The search covers 12 crystals of space group Cm for a bulk modulus of 63 GPa ± 5 GPa. Each candidate is calculated separately with SevenNet-l3i5 in SevenNet 0.13.0. The candidates and their volumes per atom, from earlier calculations:

```
candidate	volume per atom (Å³)
ZrSi5Ge6	21.64
Mg2Sn2SeS3	22.68
Cd3HgTeS3	28.73
ZnCdHg4Te3Se3	32.47
MgCoCu2O4	11.96
AlGa5PN5	12.72
MgZn5O6	12.38
Ge13Sn	24.49
AlGa3In2N6	12.91
Al2GaIn5As2P6	24.88
CoRu3Mo2	14.14
Al4InSb5	31.40
```

For crystals of space group Cm, earlier results link a larger volume per atom to a lower bulk modulus in most cases. This trend guides which candidate comes next.

The search starts with Mg2Sn2SeS3: bulk modulus is 32 GPa.

The result is below target. Next is ZrSi5Ge6, with a smaller volume per atom of 21.64 Å³, giving 66 GPa.

That meets the target within the tolerance. This crystal is the one sought, and the search ends here.